## Dependence of the mean nearest-neighbour distance of Zn2CdO3 (R3) on the share of Zn replaced by Mg and choice of a working point

At which share of Zn replaced by Mg does the mean nearest-neighbour distance of Zn2CdO3 (R3) reach 1.9975 Å, within 0.0010 Å? This is answered by calculations with PBEsol in SIESTA. Calculations are available only at the following settings: 0, 25, 50, 75 and 100 %.

Starting at 0 %, the result is 1.9900 Å. At the outer end of the range, the first run fell short of the target. This leaves one direction open, and the protocol continues with 25 %. The value obtained there is 1.9948 Å.

The last two runs, joined by a straight line, point to roughly 39 %. The closest setting that can be used is 50 %, and it yields 1.9980 Å. That is within the tolerance, and no further run is needed.